A basal-plane Drude plasma energy of 8.37 eV, within 0.01 eV, was sought for NbB2 (P6/mmm) by varying the strain along [0001] under uniaxial stress. All runs were performed with PBEsol in the unnamed plane-wave code. Calculations can be performed only at the following settings: -1, -0.5, 0, +0.5 and +1 %.

The calculation at 0 %, the first of the series, gave 8.45 eV.

The result exceeds the target. Since one run cannot indicate the direction, a further run was made at +1 %, which yielded 8.51 eV.

By a linear estimate, the target is reached at about -1.33 %. The run at the nearest setting, -1 %, yielded 8.31 eV.

According to a straight line through the two latest results, the target lies at about -0.40 %. At -0.5 %, the nearest possible setting, 8.38 eV was obtained.

With this, the target was reached to within the tolerance after four runs in total.